For Ti2AlCu (Cmmm), the pressure is sought at which the volume per atom comes to 14.661 Å³, within 0.030 Å³. Each run is a calculation with r2SCAN in GPAW 26.7.0. The set of settings at which calculations were possible is limited to 0, 2, 4 and 6 GPa.

The first calculation, at 0 GPa, gives 15.077 Å³. The value obtained so far is too high. Since pressure lowers the volume per atom, the next run uses 2 GPa, which gives 14.852 Å³. A linear estimate from the last two runs places the target near 3.7 GPa. The closest setting that can be used is 4 GPa, and there the value is 14.642 Å³. Since this agrees with the target of 14.661 Å³ to within the tolerance, the search concludes after three runs.